Calculations with r2SCAN+D3(BJ) in GPAW 26.7.0 determine the pressure that brings the band gap of GeO2 (rutile) to 2.500 eV within 0.010 eV. The available settings are limited to 0, 1.5, 3 and 6 GPa.

Starting at 3 GPa, the result is 2.571 eV. Too high. One run does not show which way to go, so a second run at 0 GPa: 2.425 eV. A straight line through the last two results points to about 1.5 GPa. The nearest setting, 1.5 GPa, gives 2.498 eV. The search is complete after three runs, as this result lies within tolerance.